## Screening crystals of space group C2/m for a target formation energy

This page tracks a search through 17 crystals of space group C2/m for a formation energy of -0.99 eV/atom within 0.08 eV/atom, with each candidate calculated separately in VASP 6.6.1 at the PBEsol level.

For guidance, the table below gives the known mean atomic mass of each candidate.

```
candidate	mean atomic mass (u)
YSc4N5	33.88
Ag3AuSn4	124.43
Sn7Se5S2	92.14
ZrHfSn2S8	63.63
Fe2SO	39.94
Co3RuSi8	41.88
Ca2HgC3N6	33.40
In4Au	131.25
MgIn2	84.65
V2TeSe	77.11
Sc5In2N7	39.46
Pb5Se3S2	133.70
SiSnPb	118.00
Cr2CuS4	42.25
Mn2P2O7	25.80
PdPt4	177.35
LaSc4InN6	43.13
```

The choice is guided by a pattern seen in earlier results for crystals of space group C2/m: a higher mean atomic mass mostly comes with a higher formation energy.

A first calculation for MgIn2 gives a formation energy of -0.08 eV/atom. Because the result is too high, we choose Mn2P2O7 next, whose mean atomic mass of 25.80 u is lower. Its value is -2.04 eV/atom. Drawing a straight line through the two latest results suggests a mean atomic mass of roughly 57.33 u. The closest remaining crystal is ZrHfSn2S8, at 63.63 u, which yields -0.94 eV/atom. The calculation for ZrHfSn2S8 gives -0.94 eV/atom, which meets the target of -0.99 eV/atom. In total, three runs were needed.